The task is to find the shear strain between [110] and [001] that brings the minimum direct gap of InN (zinc blende) to 0.529 eV, within 0.009 eV. Each run is an HSEsol calculation in VASP 6.6.1. Only the settings 0, +2.25, +4.5 and +6.75 % are open to us.

The first run, at 0 %, gives 0.549 eV.
The search starts at the edge of the range of settings. That first value is already too high. So every remaining candidate lies on one side. Next comes +4.5 %. The result is 0.441 eV.
The target is bracketed by 0 % and +4.5 %. A run at +2.25 %, inside that range, gives 0.503 eV.
The target of 0.529 eV is bracketed by 0 % and +2.25 %. There is no setting between these two. Neither result is within the tolerance. We report 0 % as closest, with 0.549 eV. A straight line between the two results hits the target at roughly +1.0 %.